Finding the biaxial strain in the (001) plane that gives Si (I4_1/amd) the wanted minimum optical phonon frequency

I want to find the biaxial strain in the (001) plane at which Si (I4_1/amd) has a minimum optical phonon frequency of 120 cm⁻¹, to within 1 cm⁻¹. The runs use PBEsol in VASP. The setup allows runs at -1, 0, +1 and +2 %, with no settings in between or beyond these.

The first run, at 0 %, gives 128 cm⁻¹.

The result lies above the target, and the direction is not yet known. A run at +1 % gives 120 cm⁻¹. This lies within the tolerance of the target, so the search ends here.